The goal is the biaxial strain in the (100) plane at which Ga2InN3 (Cm) has a mean nearest-neighbour distance of 1.990 Å, to within 0.002 Å. Runs use SevenNet-0 in SevenNet. Only the settings -2, -1, 0, +1 and +2 % are available for runs.

The search begins at 0 %, with a result of 1.998 Å. Stretching a crystal usually moves its atoms apart. With the value so far too high, the search continues at -2 %, which yields 1.981 Å. A straight line through the last two runs reaches the target at about -0.9 %. The nearest available setting is -1 %, which gives 1.990 Å. With this result inside the tolerance, the search is complete.